For GeO2 (rutile), the minimum optical phonon frequency is to be brought to 203.3 cm⁻¹ within 1.0 cm⁻¹ by choosing the biaxial strain in the (100) plane. Runs use rigid-ion Morse in LAMMPS. The available settings are 0, +0.8, +1.6 and +2.4 %, and no others.

The first run, at +2.4 %, gives 195.9 cm⁻¹. Since the first run sat at the edge of the available settings and its value was too low, the remaining settings all lie on one side. Of these, +0.8 % is tried next and gives 211.2 cm⁻¹. The last two runs, joined by a straight line, point to about +1.63 %. The run is made at +1.6 %, the nearest setting, and gives 204.0 cm⁻¹. This is close enough, and the search ends.